The task is to find a band gap of 1.5 eV, within 0.1 eV, among 10 crystals of space group Pm. Candidates are calculated one at a time using HSE06@PBE in GPAW 26.7.0. The crystal structures had been relaxed with PBEsol before these calculations.

The mean atomic masses of the candidates, known in advance, are:

| candidate | mean atomic mass (u) |
|---|---|
| Na2PNO6 | 18.70 |
| Zn3CdSe2S2 | 66.33 |
| Rb2PNO6 | 31.19 |
| La2LuYO6 | 63.77 |
| Ga2In2SeS3 | 68.03 |
| BaSnC2S2N2Cl2 | 44.31 |
| Y3GaN4 | 49.06 |
| K2PNO6 | 21.92 |
| GaInSeS | 73.89 |
| LiNbAlSbO6 | 34.46 |

The choice is guided by earlier results for crystals of space group Pm: where the mean atomic mass is higher, the band gap is mostly smaller.

The calculation for Na2PNO6, the first candidate, yields a band gap of 5.2 eV. Too high. The next choice is Zn3CdSe2S2, whose mean atomic mass of 66.33 u is higher, and its result is 2.4 eV. To bring the value down, the next candidate has a higher mean atomic mass. This is GaInSeS at 73.89 u, giving 1.4 eV. The result is close enough to 1.5 eV, and this crystal completes the search.